# Search over biaxial strain in the (0001) plane for a target density of states near the Fermi level of Nb2SeO3 (P3m1)

Target: density of states near the Fermi level of Nb2SeO3 (P3m1) equal to 1.007 states/eV per atom (tolerance 0.004 states/eV per atom). Varied: biaxial strain in the (0001) plane. Method: PBE+D2, Quantum ESPRESSO. The calculations use structures previously relaxed with PBE+D3(BJ). Calculations are available only at -3, -1.5, 0, +1.5 and +3 %.

Starting value: 1.014 states/eV per atom at 0 %. Above target, direction unknown. Next run at +3 %: 0.994 states/eV per atom.

A linear estimate based on the last two runs gives +1.1 %. The closest available setting is +1.5 %. It yields 1.005 states/eV per atom. The result matches 1.007 states/eV per atom within the tolerance. The search ends after three runs.